# Picking out a crystal with the right band gap from crystals that contain carbon

Here we search among 16 crystals that contain carbon for a band gap of 2.98 eV. A result within 0.20 eV counts as a match. We calculate the candidates one after another with HSE06 in VASP. These calculations did not relax the structures themselves. The structures had already been relaxed with PBEsol. To guide the search, we can use the mean atomic mass, which is known for all candidates. Here it is:

```
candidate	structure	mean atomic mass (u)
YCO	C2/m	39.0
CdCO3	R-3c	34.5
Al8C4SO3	R3m	21.5
ScAlCO	P6_3mc	25.0
In2CS	P3m1	68.4
MgB2C2	P-3m1	14.0
SnCO4	C2	32.5
Sn2CO6	C222	38.4
TiSi2C3	I-4m2	23.3
In2CO	P-6m2	64.4
Li2CN2	I4/mmm	10.8
ZrNbCN	P4/mmm	52.5
GeSn4C3	P-43m	72.9
Mg2CdC3N6	C2/m	23.4
SiC3	P-4m2	16.0
K4HgCS	R3m	57.3
```

Among crystals that contain carbon, a higher mean atomic mass mostly goes together with a smaller band gap, as earlier results show. This gives us a useful hint for choosing the next candidate. To begin, we calculate ZrNbCN and obtain a band gap of 0.00 eV. Too low. So the next pick has a lower mean atomic mass. Al8C4SO3, with 21.5 u, gives 0.42 eV. Too low, so next comes Li2CN2 with a lower mean atomic mass of 10.8 u, giving 4.93 eV. The last two results define a straight line, and that line meets the target at a mean atomic mass of about 15.4 u. Of the remaining candidates, SiC3, with 16.0 u, is the best match. It gives 2.25 eV. If we draw a straight line through the last two results, it reaches the target at a mean atomic mass of roughly 14.6 u. The closest remaining candidate is MgB2C2 (14.0 u), which gives 2.97 eV. Because this result is within the tolerance, this crystal is the one we were looking for.